I searched for the pressure at which the density of AlNi (CsCl type) is 6.18 g/cm³, give or take 0.02 g/cm³, using PBEsol in the unnamed plane-wave code. Runs are possible at 0, 3, 6, 9 and 12 GPa and at no setting in between.

First I tried 0 GPa and got 6.07 g/cm³.
With the current value too low, and given that pressure raises the density, the sensible next step was 3 GPa. It produced 6.17 g/cm³.
Since that falls inside the tolerance, no further runs were needed. In total it took two runs.